For BN (wurtzite), the biaxial strain in the (10-10) plane is sought at which the phonon-limited electron mobility at 300 K normal to the strained plane equals 3157.9 cm²/(V s) within a tolerance of 60.0 cm²/(V s). The calculations use PBEsol in Quantum ESPRESSO 7.5. For the mobility, the bands were fitted to HSE06 in VASP, and the electron–phonon couplings come from a GGA in Quantum ESPRESSO. At settings other than -3.6, -2.4, -1.2 and 0 %, no runs could be done.

The calculation at 0 % serves as a starting point and gives 2278.0 cm²/(V s).

Since the search began at an end of the range and the result there is too low, only one side of the range is left to examine. The calculation at -1.2 % gives 2737.4 cm²/(V s).

Drawing a straight line through the two most recent results gives an estimate of about -2.3 %. At the nearest available setting, -2.4 %, the value is 3139.6 cm²/(V s).

Since this value satisfies the tolerance, the search terminates after three runs.

The runs are summarized below in the order in which they were performed.

```
strain (%)  phonon-limited electron mobility at 300 K normal to the strained plane (cm²/(V s))
0                                                                                       2278.0
-1.2                                                                                    2737.4
-2.4                                                                                    3139.6
```